I now ask what number of layers brings the minimum direct gap of Cu2WS4 (P-42m) to 2.367 eV, allowing a tolerance of 0.030 eV. To find out, I carried out a series of HSE06 calculations in VASP. I did not relax the structures with the method used for the properties but beforehand, with PBE+D3(BJ). The available data are limited to the settings 1, 2, 3 and 4 layers.

A first calculation at 3 layers yields 2.443 eV. As the value is too high and its dependence on the setting is not yet known, I made a second run at 2 layers. It gives 2.580 eV.

Since the last change took the value further from the target, I went to the opposite side, to 4 layers, where the result is 2.375 eV. This lies within the tolerance of the target, so I end the search here, after three runs.